Take GeSiC2 (P-4m2). We change its share of Si replaced by Sn until the mean nearest-neighbour distance is 1.923 Å, within 0.007 Å. The calculations are r2SCAN, done in the unnamed code. There are runs at 0, 25, 50, 75 and 100 %. Those are the only settings we can use.

At 75 %, the first run gives 1.994 Å.

The value is above the target. We do not yet know the direction, so the next run is at 100 %. That gives 2.065 Å.

From a straight line through the last two runs, the target sits at roughly 50 %. Running at 50 %, the closest option, gives 1.962 Å.

The last two runs define a straight line. That line reaches the target around 31 %. So we go to 25 %, which gives 1.942 Å.

A linear estimate from the last two points puts the target near 1 %. We run at 0 %, the closest available setting. That gives 1.922 Å.

That is close enough to the target. The search took five runs.